# Tuning the mean nearest-neighbour distance of Zr3Al (Cu3Au type) through the pressure

The aim is to find the pressure at which Zr3Al (Cu3Au type) has a mean nearest-neighbour distance of 3.026 Å, to within 0.004 Å. Each run uses PBE in VASP. Calculations are available only at 0, 2, 4, 6 and 8 GPa.

A first calculation at 0 GPa yields 3.098 Å. The value so far is too high. Since pressure usually brings the atoms closer together, the next setting is 2 GPa. It gives 3.078 Å. A straight line through the last two runs reaches the target at about 7.2 GPa. The nearest available setting is 8 GPa, which gives 3.026 Å. The search ends here, after three runs. The result is within the tolerance.

The table gives every run in order of execution.

| pressure (GPa) | mean nearest-neighbour distance (Å) |
|---|---|
| 0 | 3.098 |
| 2 | 3.078 |
| 8 | 3.026 |